The question addressed was at what pressure the density of MoTeS (R3m) would be 7.447 g/cm³, with a tolerance of 0.020 g/cm³. It was answered by a series of PET-OMAD-S+D3(BJ) calculations in UPET. The calculations were restricted to 0, 1, 2 and 4 GPa, and no other settings were available.

Starting at 1 GPa, the calculation gave a value of 7.521 g/cm³. The current value was too high, and because pressure raises the density, the search turned to the side this implied. At 0 GPa the result was 7.448 g/cm³. The value was within the tolerance, so the search concluded after two runs.